**Screening of crystals of space group P4/mmm that contain nitrogen for a target value of maximum zone-centre phonon frequency without LO shift**

For 16 crystals of space group P4/mmm that contain nitrogen, the task is to find one whose maximum zone-centre phonon frequency without LO shift equals 2074.14 cm⁻¹ within 50.00 cm⁻¹, by calculating the maximum zone-centre phonon frequency without LO shift of single candidates in UPET with PET-OMAD-S.

The following values of mean nearest-neighbour distance were taken from earlier calculations on the candidates.

```
candidate,mean nearest-neighbour distance (Å)
TiNbCN,2.1702
Hf3TiN4,2.1752
Nb4CN3,2.1821
Li4BN2Cl,1.8697
Nb2CN,2.2061
Sr6SeCN2,2.6751
Au4BN2Cl,1.9932
ZrMoCN,2.2040
TiMoN2,2.1227
ZrTaCN,2.2407
LuInN2,2.3284
Nb2SiN,2.3800
Sr6TeCN2,2.6954
CsN3,1.6948
GaAlN2,2.0703
Ti4CN3,2.0934
```

In earlier results for crystals of space group P4/mmm that contain nitrogen, the mean nearest-neighbour distance and the maximum zone-centre phonon frequency without LO shift mostly move in opposite directions: a larger mean nearest-neighbour distance goes with a lower maximum zone-centre phonon frequency without LO shift. This trend is used in selecting the next candidate.

1. ZrTaCN was calculated first and yielded 603.83 cm⁻¹.
2. To bring the value up, the next pick had a smaller mean nearest-neighbour distance. It was CsN3, whose mean nearest-neighbour distance was 1.6948 Å, and the result was 2108.08 cm⁻¹.

The value falls within the tolerance, so the search was stopped at this crystal.